## Matching a prescribed Young's modulus within a set of crystals of three elements

To find which of 14 crystals of three elements reaches a Young's modulus of 59 GPa within 3 GPa, the candidates are calculated one by one with r2SCAN+D3(BJ) in VASP.

From earlier calculations, the volume per atom is available for every candidate. These values appear in the table that follows.

\begin{tabular}{lrr}
\hline
candidate & structure & volume per atom (Å³) \\
\hline
SeCO & R3m & 22.7 \\
Mg3I5Cl & P31m & 32.8 \\
Sr4SeS3 & Pm-3m & 28.0 \\
K2GeF6 & P-3m1 & 13.7 \\
SiGeS4 & I4\_1/a & 21.4 \\
Bi2Te2S & R-3m & 31.8 \\
ZrSi3S8 & P-3m1 & 19.3 \\
Cd4Te3Se & Pmm2 & 33.0 \\
Al4PN3 & P-43m & 12.4 \\
HfSeS & P-3m1 & 23.6 \\
ZrSeS & P2/m & 24.2 \\
MoTeS & P6\_3mc & 21.1 \\
In2TeSe & R3m & 32.6 \\
TaMoS4 & P-6m2 & 18.7 \\
\hline
\end{tabular}

For crystals of three elements, earlier results indicate that a larger volume per atom usually comes with a lower Young's modulus. The search uses this as a guide.

With MoTeS as the first candidate, the result is 94 GPa. Since the value is too high, a crystal with a larger volume per atom is chosen next. This is ZrSeS, with 24.2 Å³, and it gives 60 GPa. Since the result is close enough to the target of 59 GPa, this is the crystal sought, found after two runs.